## Matching a set formation energy within a group of crystals of space group Cm that contain phosphorus

Search over 13 crystals of space group Cm that contain phosphorus for a formation energy of -1.0336 eV/atom within 0.0400 eV/atom. Method: PBEsol in VASP 6.6.1, one candidate per run.

Each candidate's volume per atom, taken from earlier calculations, is listed below.

| candidate | volume per atom (Å³) |
|---|---|
| Ga5SbAs3P | 23.20 |
| Al3Ga2P5 | 20.33 |
| Al5GaAs5P | 22.45 |
| BaMoAsPO8 | 14.58 |
| TaNbP2 | 15.50 |
| AlGa3Bi2SbP | 27.65 |
| Ga3AsP2 | 20.90 |
| In7As3P4 | 26.57 |
| Ga5In2Sb5P2 | 27.41 |
| Al3GaPN3 | 12.68 |
| Al2InAsP2 | 22.76 |
| AlGa5As2P4 | 20.96 |
| Zn3Al3As2PS3 | 20.67 |

For crystals of space group Cm that contain phosphorus, earlier results link a larger volume per atom mostly to a higher formation energy. The next candidate is picked accordingly.

1. Start with Ga5SbAs3P: -0.2709 eV/atom.
2. Above the target, so a smaller volume per atom is needed: TaNbP2, at 15.50 Å³, gives -1.0538 eV/atom.

So this crystal is the one sought.